Our goal is a crystal with a volume per atom of 33.688 Å³, within 0.900 Å³, among 9 crystals of three elements. With r2SCAN in VASP 6.6.1, we calculate one candidate at a time until we find one.

The following table shows the known mean atomic mass of all candidates.

| candidate | structure | mean atomic mass (u) |
|---|---|---|
| Ca3H2I4 | I4/mmm | 70 |
| HfSi3O8 | P2/m | 33 |
| ZrAl2O5 | Cmcm | 28 |
| Nb2CN | I4/mmm | 53 |
| LiGa2Pd | P4/mmm | 63 |
| AlCuAg | Imma | 66 |
| Al2CuAg | R3m | 56 |
| NiAg5Sn2 | Pmm2 | 104 |
| La2In8Co | P4/mmm | 114 |

For crystals of three elements, earlier results suggest that a higher mean atomic mass mostly goes with a larger volume per atom. This trend helps us decide which candidate to try next.

As a first candidate we take Ca3H2I4, which gives 39.115 Å³. Because the value is above the target, we look for a lower mean atomic mass and take Nb2CN (53 u). Its result is 11.020 Å³. From the last two results, a linear estimate gives a mean atomic mass of roughly 67 u. Among the candidates left, AlCuAg is nearest with 66 u. The result is 14.521 Å³. At this point the search comes to an end without finding the crystal it was meant to find. What we have learned so far, together with the guiding rule, narrows the expected mean atomic mass to the range from 66 u to 70 u, but no candidate left untried has a value in that range. Of all the crystals computed, Ca3H2I4 came closest, with 39.115 Å³.